Finding the strain along [111] under uniaxial stress that gives Zr3HfC4 (Pm-3m) the wanted density

This search looks for the strain along [111] under uniaxial stress that gives Zr3HfC4 (Pm-3m) a density of 8.087 g/cm³, within 0.009 g/cm³. All runs use r2SCAN in VASP 6.6.1. The available settings are -2, -1, 0, +1 and +2 %, and no others can be run.

At 0 %, the first calculation gives 8.036 g/cm³. Running -2 % next gives 8.129 g/cm³. The choice of side comes from the fact that stretching a crystal usually lowers its density, and the value before it was too low. A linear estimate based on the last two runs lands at about -1.1 %. The run at the nearest setting, -1 %, gives 8.083 g/cm³. This falls inside the tolerance, so the search is finished.